To identify which of 15 crystals of space group Cm has a formation energy of -2.0055 eV/atom within 0.1000 eV/atom, we compute the formation energy of individual candidates sequentially with MACE-MPA-0 in MACE 0.3.16.

For each candidate, the mean nearest-neighbour distance has been determined in earlier calculations. These values are collected below.

```
candidate     mean nearest-neighbour distance (Å)
ZnSiO3                                      1.755
La3LuO6                                     2.300
Ga8As7P                                     2.457
Ga3In2As3P2                                 2.469
Ga4InSb2As3                                 2.548
CdSiO3                                      1.816
BaCaZrNbO6                                  2.158
Ga3InAsPN2                                  2.127
ZnBe3TeSe2S                                 2.262
Sc2TiSnO7                                   1.927
Ni4SiGe3                                    2.404
Sc3AlGaInN6                                 2.166
LiZrTiBiO6                                  1.963
ScAl4InN6                                   1.944
AlGa2In9As12                                2.603
```

The choice of the next candidate is informed by earlier results for crystals of space group Cm, in which the formation energy tends to be higher where the mean nearest-neighbour distance is larger.

For the first candidate, Ga3In2As3P2, the calculation yields -0.3061 eV/atom.

With the result too high, Ga3InAsPN2 is selected for its smaller mean nearest-neighbour distance (2.127 Å). Its calculated value is -0.1635 eV/atom.

Contrary to the rule of thumb, Ga3InAsPN2 moved the result away from the target. Evidently the mean nearest-neighbour distance does not account for everything, and the search goes on. With the result too high, ZnSiO3 is selected for its smaller mean nearest-neighbour distance (1.755 Å). Its calculated value is -2.1173 eV/atom.

A linear estimate from the two most recent results suggests a mean nearest-neighbour distance of approximately 1.776 Å. The nearest remaining candidate is CdSiO3, with 1.816 Å, which yields -1.9557 eV/atom.

This identifies the crystal sought, and no further candidates need to be examined.